This section determines the biaxial strain in the (001) plane that brings the density of GaAgTeSe (Cc) to 5.95 g/cm³ within 0.01 g/cm³. The calculations use PBEsol in GPAW 26.7.0. The calculations cover only the settings -2.4, -1.2, 0, +1.2 and +2.4 %.

The search opens with a run at 0 %. It yields 5.91 g/cm³.
The value so far is too low. Since stretching a crystal usually lowers its density, the next run moves to −2.4 %, which gives 6.00 g/cm³.
Drawing a straight line through the last two results, we expect the target at about −1.1 %. The nearest setting we can use is −1.2 %, which yields 5.95 g/cm³.
That meets the target: at −1.2 % the value is 5.95 g/cm³, after three runs.